For 17 crystals that contain nitrogen, the aim is to find one with a maximum zone-centre phonon frequency without LO shift of 1386.1 cm⁻¹ (tolerance 20.0 cm⁻¹). The maximum zone-centre phonon frequency without LO shift was obtained one candidate at a time, using SevenNet-0 in SevenNet.

For each candidate, the mean atomic mass is already available:

```
candidate  structure  mean atomic mass (u)
ScIn3N4         P3m1                  55.7
GdYN2         P4/mmm                  68.5
YScAl2N4          Cm                  30.5
AgHg2N        P4/mmm                 130.8
Zr2TeN        P4/mmm                  81.0
Zr2HfCN2       P-3m1                  66.8
Hf5CN4          R-3m                  96.0
TaNb3N4        P-6m2                  64.5
TaVN2           Imm2                  65.0
Bi4INO4         C2/m                 104.1
Sr6SeCN2      P4/mmm                  64.5
Zr3Ti2N5        C2/m                  43.9
Ti2VCN2        P-3m1                  31.1
Ti4TaN5         Immm                  44.2
Sc4AlN5       I4/mmm                  27.7
BN          wurtzite                  12.4
MgZnNF          P3m1                  30.7
```

The choice was guided by a trend seen in earlier results for crystals that contain nitrogen: a higher mean atomic mass mostly comes with a lower maximum zone-centre phonon frequency without LO shift.

The first candidate is Ti4TaN5, for which a maximum zone-centre phonon frequency without LO shift of 544.6 cm⁻¹ is obtained.

To bring the result up, BN was tried, having a lower mean atomic mass of 12.4 u. It gives 1375.5 cm⁻¹.

This is therefore the crystal that was being looked for, with the target of 1386.1 cm⁻¹ met within tolerance.